At what biaxial strain in the (0001) plane does InBO3 (R-3c) reach a birefringence of -0.1182, within 0.0010? Calculations with PBEsol in VASP can answer that, as follows. Runs can be set up at -1.5, -1, -0.5 and 0 %, but not at any setting other than these.

Starting at 0 %, the calculation gives -0.1351.

At an end of the range, the first value was too low. There is nothing further out to try, so the search steps inward to -0.5 %, where the value is -0.1266.

From a straight line through the two most recent results, the target should be at about -0.99 %. The run at -1 %, as close as possible to that, gives -0.1188.

That is within tolerance of the target, so the search stops here.

For reference, the table below lists every run from above in the order they were run.

<table>
<tr><th>strain (%)</th><th>birefringence, extraordinary less ordinary index</th></tr>
<tr><td>0</td><td>-0.1351</td></tr>
<tr><td>-0.5</td><td>-0.1266</td></tr>
<tr><td>-1</td><td>-0.1188</td></tr>
</table>